The search covers 13 crystals that contain tungsten and looks for a density of 6.665 g/cm³ ± 0.400 g/cm³. Each candidate gets its own RPBE calculation in VASP. The mean atomic mass of each candidate, known beforehand, appears below.

| candidate | structure | mean atomic mass (u) |
|---|---|---|
| NbW7 | C2/m | 172 |
| Ti2NbW3N6 | P3m1 | 69 |
| Ta3WC2 | P3m1 | 125 |
| VWCS | R3m | 70 |
| TiVWGe6 | P2 | 80 |
| Ti2Al5W | P4/mmm | 52 |
| WSnO5 | Pmc2_1 | 55 |
| W3Mo | Fm-3m | 162 |
| HfWSe8 | P422 | 99 |
| NiW2 | I4/mmm | 142 |
| WMoO4 | Cmmm | 57 |
| TaW7 | C2/m | 183 |
| PdWSi | half-Heusler | 106 |

Among crystals that contain tungsten, earlier results show that a higher mean atomic mass mostly goes with a higher density. This guides the choice. The search begins with Ta3WC2, whose density is 15.058 g/cm³. That is too high, so the next candidate has a lower mean atomic mass: WSnO5, at 55 u. It gives 6.533 g/cm³. The result matches the target of 6.665 g/cm³ within the tolerance. This is the crystal the search looks for.